## Tuning the band gap of Si7GeC8 (P3m1) through the strain along [0001] under uniaxial stress

Using PBE in PySCF 2.15.1, we seek the strain along [0001] under uniaxial stress for which the band gap of Si7GeC8 (P3m1) comes to 1.930 eV, allowing a tolerance of 0.007 eV. The crystal structures used here had been relaxed beforehand with a different method, r2SCAN. Only the settings -1, 0, +1 and +2 % were available for the calculations, and any answer must be drawn from them.

We begin at 0 %, which yields 2.044 eV.

Since the value is too high and one point gives no direction, we try +1 % next, which yields 1.991 eV.

Drawing a straight line through the last two results places the target near +2.2 %. The run at +2 %, the nearest possible setting, gives 1.928 eV.

With 1.928 eV at +2 %, the target of 1.930 eV is met, and the search ends after three runs.